## Au5HCl4 (I4/mmm): determination of the pressure that yields a target band gap

This section describes a search for the pressure that brings the band gap of Au5HCl4 (I4/mmm) to 0.267 eV, with a tolerance of 0.008 eV. All runs use r2SCAN+D3(BJ) in GPAW 26.7.0. Runs are restricted to the settings 0, 1.5, 3 and 4.5 GPa.

Starting at 0 GPa, the first result is 0.241 eV.

Because the first run was placed at the end of the available range and its value was too low, the search is restricted to the settings on one side. The next run uses 3 GPa, and 0.332 eV is obtained.

The last two runs are joined by a straight line, which meets the target at roughly 0.9 GPa. A run at 1.5 GPa, the nearest available setting, yields 0.268 eV.

This is within the tolerance around the target of 0.267 eV, and the search is ended after three runs.

The runs are summarized in the following table in chronological order.

```
pressure (GPa)  band gap (eV)
0                       0.241
3                       0.332
1.5                     0.268
```